**Finding a target formation energy among crystals of space group P-3m1 that contain bromine**

Among 11 crystals of space group P-3m1 that contain bromine, one with a formation energy of -1.3643 eV/atom, within 0.0400 eV/atom, is sought. Calculations use PBE in GPAW 26.7.0, for one candidate at a time. Earlier calculations provide the volume per atom for each candidate, as listed in the table.

```
candidate    volume per atom (Å³)
RbAgBr2                      32.5
Cs3Bi2Br9                    42.1
KTlBr2                       38.2
MnTl2CoBr6                   30.6
KAuBr2                       30.5
Cs4TaBiBr12                  42.8
K3I2Br                       43.0
Rb3I2Br                      49.3
Na3I2Br                      32.3
Ag3I2Br                      27.9
KInBr2                       37.8
```

In earlier results for crystals of space group P-3m1 that contain bromine, the volume per atom and the formation energy mostly move in opposite directions. A larger volume per atom thus points to a lower formation energy. This guides the choice.

1. The search begins with MnTl2CoBr6, which gives a formation energy of -0.7245 eV/atom.
2. This lies above the target. We therefore try Cs3Bi2Br9, whose volume per atom is larger, at 42.1 Å³. Its result is -1.3697 eV/atom.

The crystal matches the target within the tolerance. The search ends.